Matching a target ionisation energy within films with (10-11) faces

Using HSE06 in the unnamed plane-wave code, candidates among 10 films with (10-11) faces are calculated one by one until one has an ionisation energy within 0.20 eV of 6.02 eV. The mean nearest-neighbour distance of each candidate is known from earlier calculations:

| candidate | crystal structure | film | mean nearest-neighbour distance (Å) |
|---|---|---|---|
| ZrGe2O6(10-11) | P-31m | 12.4 Å | 1.8627 |
| SrMg2As2(10-11) | P-3m1 | 6.8 Å | 2.7252 |
| TiZnO3(10-11) | R-3 | 4.2 Å | 1.8721 |
| Hf2CN4(10-11) | P-3m1 | 14.2 Å | 1.7086 |
| MgZn2N2(10-11) | P-3m1 | 10.2 Å | 2.0515 |
| CoAs2O6(10-11) | P-31m | 6.1 Å | 1.7929 |
| MgGeO3(10-11) | R-3 | 12.3 Å | 1.8576 |
| SrTa2O6(10-11) | P-31m | 10.4 Å | 1.9667 |
| GeO2(10-11) | P3_121 | 10.3 Å | 1.7019 |
| CaSnO3(10-11) | R-3 | 9.1 Å | 2.0533 |

For films with (10-11) faces, earlier results suggest that a larger mean nearest-neighbour distance mostly comes with a lower ionisation energy. The candidates are picked with this in mind.

Starting with SrTa2O6(10-11), the result is 8.17 eV. Since the value is too high, the search moves to a larger mean nearest-neighbour distance. The choice is CaSnO3(10-11) (2.0533 Å), which gives 6.03 eV. Since this result meets the target within the tolerance, this crystal is the answer.